## Solution: a crystal among crystals of space group I4mm with a set formation energy

We search 10 crystals of space group I4mm for a formation energy of -1.3586 eV/atom, allowing 0.0500 eV/atom. The candidates are calculated one after another with RPBE, using SIESTA.

From earlier calculations we know the mean nearest-neighbour distance of each candidate. These values are collected below.

```
candidate,mean nearest-neighbour distance (Å)
TaNbMo,2.800
Ti2VW2N5,2.108
NbWMo,2.776
NbVMo,2.716
Ti2Nb2VN5,2.122
LaIrSi3,2.569
LaRhSi3,2.571
Ti2Ta2VN5,2.117
Ti2VMo2N5,2.111
LaRuSi3,2.554
```

For crystals of space group I4mm, earlier results show that mean nearest-neighbour distance and formation energy mostly rise together: a larger mean nearest-neighbour distance usually means a higher formation energy. The choice follows from this. For the first candidate, LaIrSi3, the calculation gives -0.8133 eV/atom. This is too high, so the next candidate should have a smaller mean nearest-neighbour distance: Ti2Nb2VN5, with 2.122 Å. It gives -1.3392 eV/atom. The search is therefore complete after two runs, and this crystal is the answer.